### Search of crystals of two elements for a target density

The search covers 12 crystals of two elements. Target: a density of 2.600 g/cm³, tolerance 0.300 g/cm³. Each candidate is calculated separately with PBE in the unnamed code.

The mean atomic mass of each candidate is already known and is listed below.

```
candidate    structure  mean atomic mass (u)
Ti3Al2           Pm-3m                  39.5
Si3N                P1                  24.6
LuC               Amm2                  93.5
CdI        zinc blende                 119.7
Zr3B        Cu3Au type                  71.1
PtBr2         fluorite                 118.3
WSe2          fluorite                 113.9
Os3H8            Pm-3m                  52.6
GaSe4            Pm-3m                  77.1
SnSe2         I4_1/amd                  92.2
W3Ge          P6_3/mmc                 156.0
Na6Bi            P-3m1                  49.6
```

Within crystals of two elements, earlier results link a higher mean atomic mass to a higher density in most cases. The selection relies on this. The search starts with Ti3Al2, which gives 3.205 g/cm³. To bring the value down, a crystal with a lower mean atomic mass is taken: Si3N, at 24.6 u. Its result is 2.491 g/cm³. The target of 2.600 g/cm³ is met by this crystal, and the search stops here.